The task is to find the pressure that puts the mean nearest-neighbour distance of Pd4S5F3 (Imm2) at 2.173 Å, with a tolerance of 0.003 Å. We calculate with PBE, using Quantum ESPRESSO. The available settings are 0, 3, 6, 9 and 12 GPa. There are no runs at any other setting.

First run, at 0 GPa: 2.226 Å. The value so far is too high. Since pressure usually brings the atoms closer together, the next setting to try is 6 GPa, on the side that this points to. It gives 2.204 Å. On a straight line through the last two results, the target sits at about 14.5 GPa. At 12 GPa, the nearest setting, we get 2.172 Å. This lies within the tolerance of the target, and the search is done.